Of 10 crystals that contain silicon, the one whose minimum direct gap equals 1.4 eV to within 0.1 eV is to be identified. Calculations are done singly, with PW91 using PySCF 2.15.1. Structural relaxation was carried out separately, with PBE, before the present calculations.

The candidates and their known values of the mean atomic mass are listed below.

| candidate | mean atomic mass (u) |
|---|---|
| Si3N4 (Fd-3m) | 20 |
| SiGe (Pm) | 50 |
| Si3SnS8 (C2) | 38 |
| SiGe (zinc blende) | 50 |
| K2BaSi4 (Ima2) | 47 |
| SnSiO4 (Cmmm) | 35 |
| SiGePb2C4 (P3m1) | 70 |
| Si2Ge3 (R3m) | 55 |
| Si3N4 (P6_3/m) | 20 |
| SiC (P3m1) | 20 |

For crystals that contain silicon, previous results indicate that the minimum direct gap is mostly smaller when the mean atomic mass is higher. This is used to order the candidates. The search began with Si3N4 (Fd-3m). Its minimum direct gap came out as 3.4 eV. Too high. Following the rule of thumb, K2BaSi4 was chosen next for its higher mean atomic mass of 47 u, and it gave 1.3 eV. This identifies the crystal in question, and no further candidates were examined.